**The estimated Vickers hardness of crystals of space group Amm2 and a search for a target value**

Here we search 10 crystals of space group Amm2 for an estimated Vickers hardness of 33 GPa. The tolerance is 1 GPa. We calculate one candidate after the other with r2SCAN in VASP 6.6.1.

From earlier calculations, each candidate has a known mean nearest-neighbour distance. The table collects them.

```
candidate,mean nearest-neighbour distance (Å)
Ga4As3P,2.41
AlB3N4,1.60
In4As3P,2.60
Al4As3P,2.42
In4SbP3,2.59
B4AsP3,1.97
AlB3Sb4,2.34
Si7Sn,2.38
Si5Ge2Sn,2.40
Si5GeSn2,2.42
```

Among crystals of space group Amm2, a larger mean nearest-neighbour distance mostly goes with a lower estimated Vickers hardness, according to earlier results. That helps us pick the next candidate.

First candidate: AlB3Sb4. Its estimated Vickers hardness is 9 GPa.

That is too low. So next we pick a crystal with a smaller mean nearest-neighbour distance: AlB3N4, at 1.60 Å. It gives 34 GPa.

It meets the target within the tolerance. We have found our crystal.